**Adjusting pressure to reach a target minimum direct gap in Cs3Sb2Cl9 (P321)**

At which pressure does Cs3Sb2Cl9 (P321) have a minimum direct gap of 2.2 eV, to within 0.1 eV? Calculations with PBEsol in GPAW are used to answer this. Runs are possible only at the following settings: 0, 2, 4, 6 and 8 GPa.

A first run at 4 GPa comes out at 1.9 eV.
As the value is below the target and the direction is not yet known, a run at 0 GPa follows. The result is 2.2 eV.
The search is complete after two runs, since the value meets the tolerance.